Question: at which pressure does the mean nearest-neighbour distance of Ti2N (I4_1/amd) reach 2.072 Å, within 0.001 Å? Calculations with GFN1-xTB in tblite 0.8.0 are used to answer it. Only the settings 0, 2.5, 5 and 7.5 GPa are accessible to the calculations.

The first run, at 0 GPa, gives 2.080 Å.

With the result too high, the search turns to the side indicated by physics: pressure usually brings the atoms closer together. Accordingly, 5 GPa is run next and returns 2.065 Å.

A straight line through the two latest results gives about 2.7 GPa. The nearest setting that can be used is 2.5 GPa. It gives 2.072 Å.

The value is within the tolerance. The search ends.